The question was at which strain along [0001] under uniaxial stress the uniaxial stress of In3AsPN (P3m1) reaches -1.158 GPa, to within 0.200 GPa. I've tried to answer it with PBE calculations in Quantum ESPRESSO. Bear in mind that the only settings available for runs are -1.5, -0.75, +0.75 and +1.5 %.

I started at -1.5 %, which gave -1.580 GPa. Because more stretching needs more tensile stress, a value that is too low tells you which side of the range to search. I therefore went to +0.75 % and got 0.793 GPa. Fitting a straight line to the last two runs points to about -1.10 %. The run at -0.75 %, as close to that as the settings allow, gave -0.793 GPa. So the search ends without a match. The target, -1.158 GPa, falls between the results for the neighbouring settings -1.5 % and -0.75 %, and neither is within the tolerance. The closest result is -0.793 GPa, for -0.75 %. On a straight line between the two, the target would be met at about -1.10 %.